**Finding the biaxial strain in the (0001) plane that gives ScGe2SbTe5 (P3m1) the wanted density**

At which biaxial strain in the (0001) plane does the density of ScGe2SbTe5 (P3m1) come to 6.118 g/cm³, within 0.010 g/cm³? Calculations with rev-vdW-DF2 in VASP answer this. The available settings are limited to -1.5, -0.75, 0, +0.75 and +1.5 %, and no runs are possible between or beyond them.

Starting at 0 %, the calculation gives 6.010 g/cm³. With the result too low, the choice of the next setting follows from the fact that stretching a crystal usually lowers its density. Running −1.5 % gives 6.122 g/cm³. That result is close enough to 6.118 g/cm³, and the search stops. If one interpolates between the runs, the 6.118 g/cm³ mark would be hit at roughly −1.446 %.